The task is to find, among 11 crystals of space group Cmc2_1 that contain oxygen, a crystal whose mean nearest-neighbour distance lies within 0.007 Å of 1.981 Å. Candidates are calculated one after the other with SevenNet-0 in SevenNet. The following table lists the candidates and their mean atomic masses, which are already known.

| candidate | mean atomic mass (u) |
|---|---|
| Zn2CdO3 | 48.5 |
| Ti2N2O | 27.9 |
| TaAlO4 | 45.3 |
| La2Ti2O7 | 44.1 |
| Si2P2O | 26.8 |
| NbBiO4 | 61.0 |
| Zn2GaNO2 | 41.1 |
| Mg3Ti2O7 | 23.4 |
| Mg3Hf2O7 | 45.2 |
| Rb2PbO3 | 71.0 |
| Mg3Zr2O7 | 30.6 |

Since earlier results for crystals of space group Cmc2_1 that contain oxygen show a higher mean atomic mass mostly going with a larger mean nearest-neighbour distance, the mean atomic mass is used to guide the choice.

The first candidate is Ti2N2O, and its mean nearest-neighbour distance comes out as 1.867 Å.

This is too low, so a crystal with a higher mean atomic mass is next: Zn2GaNO2, whose mean atomic mass is 41.1 u. It gives 1.942 Å.

According to a straight line through the last two results, a mean atomic mass of about 48.0 u should meet the target. The closest of the remaining crystals is Zn2CdO3, with 48.5 u, which gives 2.034 Å.

A straight line through the last two results puts the target at a mean atomic mass of about 44.2 u. Of the candidates left, La2Ti2O7 comes nearest (44.1 u), and it gives 1.980 Å.

This is the crystal sought, since its result meets the target of 1.981 Å.